Calculations with PBE+D3(BJ), performed in GPAW 26.7.0, are used to determine the strain along [1-100] under uniaxial stress at which the band gap of AlGaIn2Se3S (P3m1) equals 0.58 eV to within 0.01 eV. Calculations are available only at the following settings: -1.6, -0.8, 0, +0.8 and +1.6 %.

The search begins at -0.8 %, where the result is 0.69 eV.

This is above the target, and a single run does not show in which direction to move. A second run is therefore made at +0.8 %, giving 0.58 eV. The target of 0.58 eV is thereby met within the tolerance, and the search stops here.